The aim of this part was to find the biaxial strain in its plane at which the film height of ZrS2 (single layer) reached 2.95 Å, within 0.01 Å. To answer this, calculations were run with PBEsol in VASP. We were able to run the calculations at -1.5, -0.75, 0, +0.75 and +1.5 % and at no other settings.

The search began at +0.75 %, with a result of 2.87 Å. The value was below the target. Since one run could not show the direction, a second run was made at -0.75 %, which gave 2.92 Å. The last two runs, joined by a straight line, pointed to about -1.65 %. Since the nearest available setting was -1.5 %, the run was made there. It gave 2.95 Å. This met the target of 2.95 Å within the tolerance, so the search was complete.